### Which of the crystals of two elements has the wanted electronic permittivity?

Among 16 crystals of two elements, I look for one with an electronic permittivity of 3.452, allowing 0.200 either way. Each candidate is calculated separately with LDA in VASP. The following table lists the band gap for every candidate, as known from earlier calculations.

```
candidate          band gap (eV)
BaS (zinc blende)           2.51
HfO2 (Pca2_1)               4.31
CO2 (Fd-3m)                 3.94
MgO (P4_2/mnm)              3.53
BAs (zinc blende)           1.10
ZnS (zinc blende)           2.13
LiF (wurtzite)              7.80
Y2O3 (P-3m1)                4.12
MgO (Pm-3n)                 2.85
Ta2O5 (Cmmm)                2.07
HfO2 (P3_121)               4.35
CaF2 (fluorite)             7.37
AlP (zinc blende)           1.43
SiO2 (rutile)               5.67
SnF2 (fluorite)             3.06
RbBr (CsCl type)            4.12
```

Earlier results on crystals of two elements link a larger band gap to a lower electronic permittivity in most cases, and I rely on that when picking candidates.

First I calculate BAs, which gives 9.647.

The result lies above the target. Next I take CaF2, with a larger band gap of 7.37 eV, and obtain 2.362.

From the last two results, a straight line suggests a band gap near 6.43 eV. I take SiO2, the nearest of those left at 5.67 eV, and obtain 3.421.

That matches the target of 3.452, and I stop after three runs.